Target density for RbSn2PCl6 (P4/mmm): search over biaxial strain in the (100) plane

For RbSn2PCl6 (P4/mmm), the biaxial strain in the (100) plane giving a density of 3.183 g/cm³ within 0.010 g/cm³ is located by calculations with PBEsol in Quantum ESPRESSO. Runs can be performed at -2.4, -1.2, 0, +1.2 and +2.4 %, and at no other setting.

Starting at 0 %, the calculation returns 3.115 g/cm³.
It is known that stretching a crystal usually lowers its density. As the value was too low, the search moved to -2.4 %, and the result was 3.246 g/cm³.
A straight line through the last two runs reaches the target at about -1.2 %. The nearest available setting is -1.2 %, which gives 3.179 g/cm³.
This lies within the tolerance of the target value, and the search ends here.

For reference, the runs are tabulated below in the order in which they were made.

```
strain (%),density (g/cm³)
0,3.115
-2.4,3.246
-1.2,3.179
```